Here we search for one setting. What pressure brings the lattice parameter b of In2Ag2Au3Sn3 (Pm) to 3.946 Å? We accept any result within 0.008 Å. The runs use Quantum ESPRESSO 7.5 with PBEsol. The answer must come from the settings we can actually run. Those are 0, 1.5, 3 and 6 GPa, and only those.

Run one, at 0 GPa, gives 4.048 Å. So far the value is too high. Since pressure usually shortens the lattice parameters, the search moves to 1.5 GPa. That run gives 3.993 Å. A linear estimate gives about 2.8 GPa. We pick 3 GPa, the closest available setting. The run gives 3.950 Å. This is within the tolerance, and the search ends. In total we made three runs.